### Adjusting strain along [1-100] under uniaxial stress to reach a chosen density in ZrSe2 (CdI2 type)

Here the strain along [1-100] under uniaxial stress is varied until the calculated density of ZrSe2 (CdI2 type) lies within 0.007 g/cm³ of 5.601 g/cm³. All runs use PBE+D3(BJ) in VASP. No runs can be made between the listed settings, which are -2, -1, 0, +1 and +2 %.

At 0 %, the starting point, the result is 5.660 g/cm³. The latest result is too high. The next setting is taken from the side indicated by the fact that stretching a crystal usually lowers its density, so the search proceeds to +1 %, where the value is 5.623 g/cm³.

A straight line through the last two runs reaches the target at about +1.6 %. The nearest available setting is +2 %, which gives 5.588 g/cm³. Because the results for the neighbouring settings +1 % and +2 % bracket the target of 5.601 g/cm³ without either lying within the tolerance, no setting is selected. The nearer one is +2 %, which gives 5.588 g/cm³. A straight line through both results meets the target at approximately +1.6 %.